Here we look for the thickness of a film with (10-10) faces at which the electron affinity of AlN (wurtzite) equals 2.45 eV, within 0.01 eV, based on HSE06@PBE calculations in GPAW 26.7.0. All calculations start from structures that had already been relaxed with LDA. Runs are available only at the following settings: 5.4, 10.7, 16.1 and 21.4 Å.

A first run at 10.7 Å yields 2.56 eV.

Since the result lies above the target and one run says nothing about the trend, a second run is made at 16.1 Å. It yields 2.47 eV.

The direction was right, but the step was too small. At 21.4 Å, further along, the result is 2.45 eV.

The result lies within the tolerance, and the search is finished.